The question addressed here is at which share of Hf replaced by Sn the mean nearest-neighbour distance of ZrHf3Se8 (single layer) comes to 2.715 Å within 0.002 Å. Calculations with r2SCAN in VASP 6.6.1 provide the answer. Calculations are available only at the settings 0, 33.3, 66.7 and 100 %.

The first run, at 0 %, gives 2.672 Å. The value from the first run, made at the end of the available range, is too low. The search accordingly moves to the settings that remain on one side, beginning with 33.3 %, which gives 2.682 Å. Continuing in the same direction, the next run at 66.7 % gives 2.685 Å. The last step moved in the right direction but not far enough, so the next run is made at 100 %. It gives 2.714 Å. The result therefore matches the target of 2.715 Å within the tolerance, and no further runs are needed.